**Finding the strain along [001] under uniaxial stress at which Ta3NbRu4 (I4/mmm) reaches a target mean nearest-neighbour distance**

We search for the strain along [001] under uniaxial stress at which the mean nearest-neighbour distance of Ta3NbRu4 (I4/mmm) equals 2.7462 Å within 0.0010 Å, using MACE-MPA-0 in MACE 0.3.16. Runs can only be done at 0, +1.2, +2.4 and +3.6 %. Nothing in between is available.

At 0 %, the first calculation yields 2.7266 Å. We know that stretching a crystal usually moves its atoms apart. With the value so far too low, the next setting to try is +1.2 %. It gives 2.7329 Å.

A straight line through the last two runs reaches the target at about +3.7 %. The nearest available setting is +3.6 %, which gives 2.7464 Å. This meets the tolerance, which ends the search after three runs.